### Screening of crystals that contain manganese for a chosen formation energy

The aim is to identify, among 10 crystals that contain manganese, one with a formation energy of -0.2387 eV/atom (within 0.0400 eV/atom), calculating candidates one after another with PBE in SIESTA. The table that follows gives the mean atomic mass of each candidate, known in advance.

```
candidate,structure,mean atomic mass (u)
MnNi2Sn,Heusler,72.8
MnSnAs2O8,C2/m,37.6
YMn6Ge6,P6/mmm,65.7
MnIrSi,Pnma,91.7
MnNi2Pt,P2/m,91.9
Mn2ZnPt,P4/mmm,92.6
MnCoNiSi,F-43m,50.2
Mn2ZnAg,P4/mmm,70.8
Nb3Mn8Al,P3m1,62.1
MnGeO3,R3c,35.1
```

Among crystals that contain manganese, a higher mean atomic mass has mostly gone with a higher formation energy in earlier results, and the choice of candidates follows this trend.

First in line is MnIrSi, yielding -0.5619 eV/atom. Below target. Next is Mn2ZnPt, chosen for its higher mean atomic mass (92.6 u), with the result -0.2261 eV/atom. Because this result lies within the tolerance, this crystal is the one sought, identified after two runs.